At which number of layers does GaSe (P-6m2) reach a minimum direct gap of 1.43 eV, within 0.05 eV? We determine this by LDA calculations with SIESTA 5.4.2. We took the crystal structures from an earlier relaxation with PBE+D3(BJ). Keep in mind that calculations are possible at 1, 2, 3 and 4 layers and at no other settings.

Run 1 is made at 1 layer. Result: 2.09 eV.

The first run used a setting at one end of the available range, and its result came out too high. Only settings on one side are left to try, so the next run uses 2 layers. It gives 1.44 eV.

That meets the target of 1.43 eV: at 2 layers the result is 1.44 eV. The search took two runs.